Sought here is the pressure that gives Ba2MgI2Cl4 (I4/mmm) a mean nearest-neighbour distance of 2.6756 Å within 0.0020 Å. The values come from PET-MAD-S 1.6 in UPET 0.3.1. Sampling is restricted to 0, 0.5, 1, 1.5 and 2 GPa, with nothing in between.

At 0 GPa, the first run gives 2.6873 Å.

It is known that pressure usually brings the atoms closer together. With the current value too high, that points to 0.5 GPa, and the run there gives 2.6758 Å. This falls within the tolerance, so the search for 2.6756 Å ends with two runs.